Calculations with rev-vdW-DF2 in Quantum ESPRESSO 7.5, done one candidate at a time, were used to find which of 12 crystals that contain nitrogen has a volume per atom of 14.7 Å³, within 0.2 Å³. Mean atomic mass is available for all candidates beforehand:

| candidate | mean atomic mass (u) |
|---|---|
| BN (R3m) | 12.41 |
| GaN (Fmm2) | 41.87 |
| GaBSbN (P3m1) | 54.08 |
| GaBN2 (P-62m) | 27.14 |
| InBN2 (P-62m) | 38.41 |
| B7SbN8 (Amm2) | 19.34 |
| B4PN3 (P-6m2) | 14.53 |
| AlB3N4 (P-6m2) | 14.43 |
| H6C6Br3N (P2_1/m) | 20.74 |
| Al2GaB3N6 (P3m1) | 20.01 |
| B6SbN5 (P-62m) | 21.39 |
| MoSiH4N2 (Amm2) | 19.51 |

Earlier results for crystals that contain nitrogen show that those with a higher mean atomic mass mostly have a larger volume per atom. That guides the choice here.

The first run, for B6SbN5, gives 10.9 Å³.

Since the value is too low, a higher mean atomic mass is needed. GaN, with 41.87 u, gives 13.6 Å³.

Linear estimate from the last two points: mean atomic mass about 50.21 u. Nearest candidate left: GaBSbN at 54.08 u. Result: 16.5 Å³.

Nothing found. Going by the data collected and the rule the search follows, the window for mean atomic mass is 41.87 u to 54.08 u, and no remaining candidate sits inside it. The nearest value came from GaN: 13.6 Å³.